Search over biaxial strain in the (0001) plane for InSe (R3m). Target volume per atom: 29.06 Å³ within 0.03 Å³. Each run is a PET-MAD-S 1.6+D3(BJ) calculation in UPET. The available settings are -0.5, 0, +0.5 and +1 %. No others can be run.

Starting point: +1 %. Result: 29.63 Å³.

The result is too high. From physics, stretching a crystal usually gives it more volume. That points to 0 % as the next setting. 0 % gives 29.27 Å³.

Drawing a straight line through the two latest runs points to about -0.58 %. So the next run is at -0.5 %, which gives 29.05 Å³.

This is close enough. The search is complete after three runs.